Target: a mean nearest-neighbour distance of 1.8988 Å for SiC (P6_3mc), with a tolerance of 0.0003 Å. The setting to vary is the biaxial strain in the (0001) plane, and the calculations use r2SCAN in GPAW. We can only run the calculations at 0, +1.5, +3 and +4.5 %.

Run one is at 0 %. It gives 1.8881 Å. So far the result is too low. We know that stretching a crystal usually moves its atoms apart, so the next run uses +3 %. It gives 1.8998 Å.

Since the runs at 0 % and +3 % bracket the target, the next setting is +1.5 %, in between. It gives 1.8982 Å. We end the search without a match. The neighbouring settings +1.5 % and +3 % bracket the target of 1.8988 Å, yet both miss the tolerance. +1.5 % comes closest, giving 1.8982 Å, and a linear estimate puts the target at about +2.1 %.